Search among crystals with the half-Heusler structure for a target maximum zone-centre phonon frequency without LO shift

The question is which of 10 crystals with the half-Heusler structure has a maximum zone-centre phonon frequency without LO shift equal to 307.05 cm⁻¹ to within 5.00 cm⁻¹. Candidates are calculated one after another with PBEsol, using the unnamed code.

The bulk modulus of each candidate, known from earlier calculations, is listed below.

| candidate | bulk modulus (GPa) |
|---|---|
| PtRhSi | 234.98 |
| HfNiSi | 166.58 |
| HfRhP | 179.94 |
| TaNiSi | 202.83 |
| AlCuAu | 121.42 |
| AlCuRh | 152.22 |
| TiAlCu | 119.89 |
| HfNF | 224.81 |
| TiNiSi | 171.47 |
| FeNiSb | 128.51 |

In earlier results for crystals with the half-Heusler structure, crystals with a higher bulk modulus mostly also had a higher maximum zone-centre phonon frequency without LO shift, and this is used to direct the search.

1. The first candidate is AlCuAu. Its maximum zone-centre phonon frequency without LO shift is 247.79 cm⁻¹.
2. Since the value falls short of the target, the search moves to a higher bulk modulus. AlCuRh, at 152.22 GPa, gives 285.01 cm⁻¹.
3. Assuming a linear relation between the last two points gives 170.46 GPa. The remaining candidate closest to this in bulk modulus is TiNiSi (171.47 GPa). Its value is 343.45 cm⁻¹.
4. From a linear estimate, the target corresponds to a bulk modulus near 159.48 GPa. HfNiSi, with 166.58 GPa, is the nearest remaining choice and gives 308.38 cm⁻¹.

The search is complete: the crystal sought has been identified after four runs.